We search 11 crystals of space group Cmmm for a volume per atom of 16.4 Å³, within 0.3 Å³, running MACE-MPA-0 in MACE 0.3.16 on a single candidate at each step. We already know the mean atomic mass of each candidate. The values follow.

```
candidate  mean atomic mass (u)
Mg5CdO6                    27.5
Co2NiCu                    60.0
BaCuO2                     58.2
TiGeO4                     30.7
Mg3GeO4                    26.2
GeSnO4                     42.6
TiCO4                      20.6
TiSiO4                     23.3
TaRe                      183.6
Zr3MoN4                    53.2
Co2NiSi6                   38.3
```

Earlier results for crystals of space group Cmmm show that those with a higher mean atomic mass mostly have a larger volume per atom. This guides the choice of the next candidate.

1. First, we calculate BaCuO2 and obtain 16.0 Å³.
2. This is too low, so the next candidate has a higher mean atomic mass: Co2NiCu, at 60.0 u. It gives 11.2 Å³.
3. For Co2NiCu, the rule of thumb fails: the result moves away from the target. The mean atomic mass is therefore only a rough guide, and we keep searching. To bring the result up toward the target, we choose a higher mean atomic mass: TaRe with 183.6 u, giving 16.3 Å³.

This crystal is the one the search looks for, so the search ends here.